The aim is to find, among 12 crystals of space group R3, a crystal whose minimum optical phonon frequency is 149 cm⁻¹ to within 4 cm⁻¹. Candidates are calculated one after another using r2SCAN in the unnamed code.

For all candidates, the mean atomic mass is available in advance, as follows.

```
candidate,mean atomic mass (u)
Sc2AlN3,26.5
Y2Sc3GaN6,38.9
Ni3SO6,30.4
Al3BiO6,38.6
Sr2CaGa3Sn3H3,65.3
Sc3GaIn2N6,43.2
Ni3TeO6,40.0
Ni3SeO6,35.1
Zn2GeSnO6,41.8
LiTa2AgS6,66.9
MgZnSn2O6,42.3
AlGa2InO6,37.7
```

For crystals of space group R3, previous results indicate that the minimum optical phonon frequency is mostly lower where the mean atomic mass is higher. The choice of candidates is guided accordingly. Ni3SO6 is calculated first. Its minimum optical phonon frequency is 165 cm⁻¹. The result is too high, so a crystal with a higher mean atomic mass is taken next: AlGa2InO6, with a mean atomic mass of 37.7 u. It gives 154 cm⁻¹. From the last two results, a straight line indicates a mean atomic mass of roughly 41.0 u. Zn2GeSnO6, whose mean atomic mass of 41.8 u is nearest among those left, gives 119 cm⁻¹. The straight line through the two most recent results reaches the target near a mean atomic mass of 38.3 u. Al3BiO6, with 38.6 u, is the closest candidate left. Its result is 132 cm⁻¹. The search ends without a match. Based on the results so far and the rule guiding the search, the wanted crystal should have a mean atomic mass between 37.7 u and 38.6 u, yet none of the untried candidates falls in that range. The closest result was that of AlGa2InO6, at 154 cm⁻¹.